The aim is to find the share of P replaced by As at which B2SbP (P3m1) has a density of 5.5 g/cm³, within 0.1 g/cm³. Method: SevenNet-l3i5 in SevenNet. Calculations can be done at 0, 33.3, 66.7 and 100 % and at no other setting.

The search starts at 0 %, with a result of 5.0 g/cm³. Starting at the extreme setting left a value that is too low. Every remaining setting lies on one side. The next run uses 33.3 % and gives 5.3 g/cm³. A straight line through the two latest runs points to about 56 %. The run at 66.7 %, closest to it, gives 5.5 g/cm³. This is within the tolerance of the target, so the search ends.